Adjusting uniaxial strain along z to reach a set volume per atom for GaSb (zinc blende)

Question: at which uniaxial strain along z does the volume per atom of GaSb (zinc blende) reach 27.71 Å³, within 0.06 Å³? Answered by calculations with PBEsol in the unnamed plane-wave code. Settings that can be run are limited to -3, -2.5, -2, -1.5, -1, -0.5, 0, +0.5, +1, +1.5, +2, +2.5 and +3 %.

Run 1, at 0 %, gives 28.54 Å³. The value is too high. Stretching a crystal usually gives it more volume, so the search moves to -1.5 %, which gives 28.10 Å³.

A straight line through the last two runs reaches the target at about -2.83 %. Nearest available setting -3 %: 27.68 Å³. That meets the target 27.71 Å³ within tolerance. Search stopped after three runs.